Crystals of space group I-4m2 screened for a target c-axis Drude plasma energy

From a set of 11 crystals of space group I-4m2, a crystal with a c-axis Drude plasma energy of 5.6 eV (tolerance 0.2 eV) is sought. The calculations are carried out with PBEsol in the unnamed code, for one candidate at a time.

Previous calculations give the following values of the volume per atom for the candidates.

```json
[
  {"candidate": "TiGa2Ag", "volume per atom (Å³)": 15.90},
  {"candidate": "TiMoC", "volume per atom (Å³)": 12.63},
  {"candidate": "TiGaAgRu", "volume per atom (Å³)": 14.75},
  {"candidate": "CuAg2Sn", "volume per atom (Å³)": 16.82},
  {"candidate": "Ti2Mo2CN", "volume per atom (Å³)": 12.37},
  {"candidate": "InAu2Pd", "volume per atom (Å³)": 17.04},
  {"candidate": "Cu2PtRh", "volume per atom (Å³)": 12.97},
  {"candidate": "Cu2AgIr", "volume per atom (Å³)": 13.44},
  {"candidate": "SrCuAuGe2", "volume per atom (Å³)": 19.51},
  {"candidate": "AlCu2Pt", "volume per atom (Å³)": 12.86},
  {"candidate": "AlCuAg2", "volume per atom (Å³)": 14.81}
]
```

In earlier results for crystals of space group I-4m2, those with a larger volume per atom have, for the most part, a higher c-axis Drude plasma energy. The selection of candidates takes this into account.

The initial calculation, for TiGaAgRu, returns 4.1 eV.

This lies below the target. With its larger volume per atom of 16.82 Å³, CuAg2Sn is calculated next and gives 5.7 eV.

This lies within the tolerance around the target of 5.6 eV, so this crystal is the one sought. The search required two runs.